CdTe (wurtzite): solving for the thickness of a film with (10-10) faces that yields a given minimum direct gap

We want to find the thickness of a film with (10-10) faces at which CdTe (wurtzite) has a minimum direct gap of 1.17 eV, give or take 0.03 eV. The runs use PBE+D3(BJ) in GPAW. The geometries going into these calculations come from a prior relaxation with PBEsol. The set of settings that can be run is fixed to 4, 7.9, 11.9 and 15.9 Å.

The first run, at 11.9 Å, gives 1.29 eV. We are above the target, but one run does not give us a slope. At 7.9 Å, the next run gives 1.44 eV. Wrong direction. On the other side, at 15.9 Å, the run gives 1.18 eV. This meets the target within the tolerance. The search took three runs in total.